**Which of the crystals of space group Cm has the wanted effective electron mass?**

Here the question is which of 10 crystals of space group Cm reaches an effective electron mass of 1.4 mₑ, give or take 0.1 mₑ. The effective electron mass is computed for one candidate at a time, with PBEsol in VASP 6.6.1.

The band gap of each candidate is known from earlier calculations and is listed in the table below.

```
candidate	band gap (eV)
Al4In2Sb3As3	0.31
Mg5HgTe6	1.57
Al3GaGeSb2Te	0.62
Y2GaN3	1.66
Al2InAs3	1.04
NbSb3O10	1.30
ZrHf5N6O3	1.88
NaAsSe2	0.67
Si4SnC5	0.93
Cd4TeSe3	0.31
```

For crystals of space group Cm, earlier results suggest that the effective electron mass is mostly larger where the band gap is larger. We use this as a guide. The search begins with NaAsSe2, for which the effective electron mass is 0.1 mₑ. This is too low, so we move to a crystal with a larger band gap: ZrHf5N6O3, with 1.88 eV. It gives 1.4 mₑ. With this result inside the tolerance, the search stops here, after two runs.